The task is to find the biaxial strain in the (0001) plane at which AlCuTe2 (P3m1) has a mean nearest-neighbour distance of 2.525 Å, within 0.001 Å. The runs use LDA in GPAW 26.7.0. Only the following settings are available: -1, -0.5, 0, +0.5 and +1 %.

Start at 0 %. Result: 2.520 Å. Because stretching a crystal usually moves its atoms apart and the current value is too low, the next setting to try is +1 %. This yields 2.531 Å. The last two runs define a straight line. It hits the target near +0.45 %. The run at +0.5 %, the nearest setting, gives 2.525 Å. This lies within the tolerance. The search ends.

The runs described so far are listed below in order.

| strain (%) | mean nearest-neighbour distance (Å) |
|---|---|
| 0 | 2.520 |
| 1 | 2.531 |
| 0.5 | 2.525 |